# Shear modulus across crystals that contain lutetium

We look for a crystal among 8 crystals that contain lutetium with a shear modulus of 67.51 GPa. A deviation of up to 2.00 GPa is accepted. Each candidate is calculated separately with CP2K at the rev-vdW-DF2 level. Earlier calculations cover the volume per atom of each candidate. The values are collected in this table.

| candidate | volume per atom (Å³) |
|---|---|
| LuAl2 (cubic Laves) | 19.0 |
| LuMg3 (Cu3Au type) | 24.4 |
| LuZn (CsCl type) | 20.8 |
| LuGa3 (Cu3Au type) | 18.3 |
| LuAl3 (Cu3Au type) | 18.2 |
| LuIn3 (Cu3Au type) | 24.0 |
| LuH2 (fluorite) | 10.3 |
| LuPd3 (Cu3Au type) | 16.7 |

Among crystals that contain lutetium, a larger volume per atom mostly goes with a lower shear modulus. This comes from earlier results. It helps us pick the next candidate. The search begins with LuIn3, which gives 24.39 GPa. This is too low. So we pick a crystal with a smaller volume per atom: LuPd3, at 16.7 Å³. It gives 66.21 GPa. This crystal matches the target within the tolerance. The search is done.